## Finding the strain along [1-100] under uniaxial stress that gives FeCoSi4 (R-3m) a desired transverse strain

We want to find the strain along [1-100] under uniaxial stress at which FeCoSi4 (R-3m) has a transverse strain of 1.0 %, to within 0.1 %, using PBEsol calculations in GPAW 26.7.0. Calculations are available only at the following settings: -2.4, -1.2, +1.2 and +2.4 %.

The search opens with a run at +1.2 %, which gives −0.4 %. With the result too low, we can rely on a simple physical fact: a crystal that is stretched in one direction usually shrinks across it. The setting that this suggests next is −1.2 %, and it gives 0.5 %. The last two runs, joined by a straight line, suggest about −2.5 %. We therefore try −2.4 %, the nearest available setting, which gives 1.0 %. This is within the tolerance, so the search ends here after three runs.